**Films that contain rhodium screened for a given work function**

This search went through 10 films that contain rhodium to find one with a work function of 4.4 eV, within 0.1 eV, with the work function obtained for each candidate in turn from LDA calculations in VASP. Earlier calculations had given the mean nearest-neighbour distance for every candidate. The values were as follows.

```
candidate,crystal structure,film,mean nearest-neighbour distance (Å)
MnRh(110),CsCl type,16.7 Å,2.523
Ti2RhRu(110),–,"9 Å, Rh at the surface",2.567
NiRhRu2(100),–,"8 Å, Rh at the surface",2.519
RhSb3(110),Im-3,3.3 Å,2.480
Fe2CoNi2Rh(100),–,"12 Å, Rh at the surface",2.401
PdRh(10-10),–,"9 Å, Rh at the surface",2.616
LaRhO3(100),Pnma,11.4 Å,2.065
RhRu2(111),–,"13 Å, Rh at the surface",2.615
Al4CuRh(100),I422,8.9 Å,2.453
CoRh(100),Pmmn,5.2 Å,2.397
```

Earlier results for films that contain rhodium showed that those with a larger mean nearest-neighbour distance mostly had a larger work function, and this guided the choice of candidates. The first candidate was Fe2CoNi2Rh(100), whose work function came out at 5.4 eV. Because the last result was too high, LaRhO3(100), with a smaller mean nearest-neighbour distance of 2.065 Å, was calculated next and gave 4.4 eV. This crystal met the requirement, and no further candidates were checked.